The density of ZrHfO4 (I4_1/a) should reach 8.133 g/cm³ within 0.010 g/cm³. The biaxial strain in the (001) plane is varied to find the point. Method: MACE-MPA-0, program: MACE. The choice is limited to -1, -0.5, 0, +0.5 and +1 %. Runs at other settings are not possible.

At 0 %, the first calculation gives 8.003 g/cm³. Current value: too low. Since stretching a crystal usually lowers its density, the search moves toward -0.5 %. The run at -0.5 % gives 8.066 g/cm³. By a straight line through the last two results, the target lies near -1.03 %. -1 % is the closest setting available. It yields 8.127 g/cm³. The value is within the tolerance. The target was 8.133 g/cm³. Runs made: three runs.